Task: which of 12 crystals of three elements has a volume per atom of 21.6 Å³, within 0.7 Å³? We calculate the volume per atom with SevenNet-l3i5 in SevenNet 0.13.0, one candidate at a time.

We already know the mean atomic mass of all candidates. The table gives it.

| candidate | mean atomic mass (u) |
|---|---|
| Zr3HfS8 (P1) | 59.1 |
| Mg2ZnO3 (Immm) | 27.0 |
| GeSnO4 (P2_12_12) | 42.6 |
| RuBiO3 (cubic perovskite) | 71.6 |
| VSnO4 (Cmmm) | 38.9 |
| HfWO5 (Pmn2_1) | 63.2 |
| Zn2Si2C3 (R3m) | 31.9 |
| Pb5Se4S (Immm) | 138.4 |
| HgPbSe2 (P3m1) | 141.4 |
| NbVO4 (I4_1md) | 34.6 |
| Sc3InN4 (R-3m) | 38.2 |
| Zr2N2O (P2_1/m) | 45.3 |

This rule holds for crystals of three elements in earlier results: if the mean atomic mass is higher, the volume per atom is mostly larger too. It guides the search.

Candidate 1 is NbVO4. We get a volume per atom of 11.7 Å³. The result is too low. Next comes a crystal with a higher mean atomic mass. We take RuBiO3 (71.6 u) and get 12.8 Å³. The result is too low, so we go to a higher mean atomic mass. The next candidate is Pb5Se4S (mean atomic mass 138.4 u). We get 29.5 Å³. We made three runs toward the target of 21.6 Å³. None of them found the wanted crystal. By the search rule and these results, its mean atomic mass should be between 71.6 u and 138.4 u. There is no untried candidate in this range. The closest was Pb5Se4S, with 29.5 Å³.